Search over share of Pd replaced by Au for a target bulk modulus of Pd (fcc)

At which share of Pd replaced by Au does the bulk modulus of Pd (fcc) reach 183.51 GPa, within 2.00 GPa? PBEsol calculations in VASP answer this. Calculations are available only at 0, 25, 50, 75 and 100 %.

First run: 100 %, giving 174.21 GPa.

Because the first run, at the end of the range, gave too low a value, all remaining candidates lie on one side. The next is 75 %, with a result of 182.89 GPa. With this run the target of 183.51 GPa is reached within the tolerance, after two runs in all.